The question is which strain along [110] under uniaxial stress brings the volume per atom of ZrCoBi (half-Heusler) to 19.40 Å³, within 0.01 Å³. It is answered with PET-OMAD-S in UPET 0.3.1. Values are available at -1.5, -0.75, 0, +0.75 and +1.5 %. Other settings have no entries.

Run 1 is at 0 %. The result is 19.27 Å³.

The current value is too low. The next setting is +0.75 %, because stretching a crystal usually gives it more volume. The result is 19.33 Å³.

A linear estimate places the target at about +1.63 %. So the next run is at +1.5 %, which gives 19.39 Å³.

That is within the tolerance. In total the search took three runs.

Each run described above appears in the table below, in order.

\begin{tabular}{lr}
\hline
strain (\%) & volume per atom (Å³) \\
\hline
0 & 19.27 \\
0.75 & 19.33 \\
1.5 & 19.39 \\
\hline
\end{tabular}